Suppose we need the in-plane stress of WS2 (R3m) to be -3.48 GPa, within 0.70 GPa. Calculations with rev-vdW-DF2 in VASP tell us which biaxial strain in the (0001) plane achieves this. Calculations are available only at the following settings: -2.4, -1.2, +1.2 and +2.4 %.

A first calculation at -2.4 % yields -7.61 GPa. With the result too low, we can rely on a simple physical fact: more stretching needs more tensile stress. The setting that this suggests next is -1.2 %, and it gives -3.64 GPa. This is close enough to -3.48 GPa to end the search, which took two runs in total.